Finding the biaxial strain in the (111) plane that gives ZrCu (CsCl type) the wanted Fermi velocity

Question: which biaxial strain in the (111) plane brings the Fermi velocity of ZrCu (CsCl type) to 3.076 ×10⁵ m/s, within 0.009 ×10⁵ m/s? We use LDA calculations in Quantum ESPRESSO to find out. Only the settings -1.5, 0, +1.5 and +3 % can be used for the runs.

The search starts at 0 %, with a result of 3.136 ×10⁵ m/s. Too high. With only one run, the direction is unknown. So we try -1.5 % next and get 3.196 ×10⁵ m/s.

A linear estimate from the last two runs gives about +1.5 %. The nearest setting available is +1.5 %. There we get 3.075 ×10⁵ m/s. This is within the tolerance, so the search ends.

For reference, the table below lists the runs in the order in which they were carried out.

```
strain (%)  mean Fermi velocity (×10⁵ m/s)
0                                    3.136
-1.5                                 3.196
1.5                                  3.075
```